Selection from crystals that contain bromine by density

Which of 11 crystals that contain bromine has a density of 4.4 g/cm³, within 0.1 g/cm³? The density is calculated for one candidate at a time with PBE+D3(BJ) in VASP.

The following table gives the known mean atomic mass of every candidate.

```
candidate          mean atomic mass (u)
ScCuBr2Cl2 (Cm)                    56.5
Mg2BrCl3 (Cm)                      39.1
ZrHfBr3Cl5 (P1)                    68.7
CdSnBr6 (R3)                       88.8
ZrBr2Cl2 (P2)                      64.4
ZrHfAs2Br2 (P2/m)                  96.6
Ca2I3Br (P3m1)                     90.1
Cu2AsBr (P3m1)                     70.5
Ti2Br3Cl3 (Cm)                     55.2
NbBrN (P3m1)                       62.3
TiBr2Cl2 (P2)                      55.7
```

Among crystals that contain bromine, a higher mean atomic mass mostly goes with a higher density, according to earlier results. The search uses this.

Run 1 is ZrBr2Cl2. Its density is 3.5 g/cm³.

To bring the value up, Cu2AsBr is taken next, with a higher mean atomic mass of 70.5 u. It gives 5.8 g/cm³.

From the last two points, a linear estimate points to a mean atomic mass of roughly 66.8 u. ZrHfBr3Cl5, with 68.7 u, is the nearest candidate left. Its result is 3.9 g/cm³.

Outcome: none. Interval for the mean atomic mass, from the results and the search rule: 68.7 u to 70.5 u. Untried candidates in that interval: none. Closest result: ZrHfBr3Cl5, 3.9 g/cm³.